We want to find, among 10 crystals of space group P-3m1, a crystal with an effective hole mass of 1.549 mₑ, allowing 0.040 mₑ either way. The effective hole mass is calculated one candidate after another with LDA in CP2K. The minimum direct gap of every candidate is already known from earlier calculations, and the values are collected in the following table.

```
candidate,minimum direct gap (eV)
CaCd2P2,0.84
MgPb2Se3,0.36
SiGe,0.81
ScAl2InO6,3.20
CaMg2As2,1.62
Sc2Ge2Se5,0.67
NaAgCl2,1.30
Sc2InN3,2.04
CaMg2Bi2,0.69
CaMg2Sb2,1.35
```

Among crystals of space group P-3m1, earlier results show that a larger minimum direct gap mostly goes with a larger effective hole mass. This trend helps us decide which candidate to try next. We start with CaCd2P2, for which the calculation gives 0.163 mₑ. This is too low, so we turn to a crystal with a larger minimum direct gap: Sc2InN3, whose minimum direct gap is 2.04 eV. It gives 0.392 mₑ. Since the result is too low, we choose ScAl2InO6, whose minimum direct gap of 3.20 eV is larger. The calculation gives 1.531 mₑ. This crystal is therefore the one we were looking for.